**Finding the pressure at which B2PN (P3m1) reaches a given minimum direct gap**

We want to find the pressure that brings the minimum direct gap of B2PN (P3m1) to 1.23 eV, with a tolerance of 0.01 eV, using GFN1-xTB calculations in tblite. In this exercise the calculations can be carried out only at the settings 0, 1.5, 3 and 4.5 GPa, so the answer must be chosen from among these values.

Starting at 0 GPa, we find 1.18 eV.

With the first setting taken from one end of the range, the value it gives is too low, and so the search can only continue in one direction. Moving on to 1.5 GPa, we obtain 1.23 eV.

The result lies within the tolerance, and the search for 1.23 eV is complete after two runs.